Which of 9 phosphorus-doped crystals has a substitution energy of 1.470 eV, within 0.100 eV? This was determined by calculating the substitution energy of one candidate at a time in SevenNet 0.13.0 with SevenNet-l3i5+D3(BJ). Earlier calculations provide change in volume per atom for all candidates, as summarised below.

```
candidate    crystal structure                                                                defect  change in volume (%)
ZnGa2S4                  P-42m                                             P-doped, cell of 28 atoms                −0.285
Ga4InN5                    I-4                                             P-doped, cell of 30 atoms                 3.701
Zn2CuAs2O8                 P-1                                             P-doped, cell of 26 atoms                −2.310
Ga3InSeS3                 P3m1                                             P-doped, cell of 32 atoms                 0.010
BaTiO3                    Amm2                                             P-doped, cell of 30 atoms                 5.610
WMoTe2S2                  P3m1                                             P-doped, cell of 24 atoms                −2.098
Sn2Se3S                   P3m1                                             P-doped, cell of 24 atoms                −1.574
Zn4Be2Se3S3                 Cm                                             P-doped, cell of 36 atoms                 0.204
Ga3InTeSe3                P3m1  P-doped, −0.75% biaxial strain in the (0001) plane, cell of 32 atoms                −1.600
```

The choice was guided by a trend seen in earlier results for phosphorus-doped crystals: a larger change in volume per atom mostly comes with a higher substitution energy. Starting with P-doped WMoTe2S2, a value of −0.414 eV is found. As the result is below the target, P-doped ZnGa2S4 was chosen next for its larger change in volume per atom (−0.285 %). This gives 1.856 eV. Too high a value is obtained, so the search moves to a smaller change in volume per atom. P-doped Sn2Se3S, at −1.574 %, gives 1.466 eV. This crystal is thus the one that was sought, found after three runs.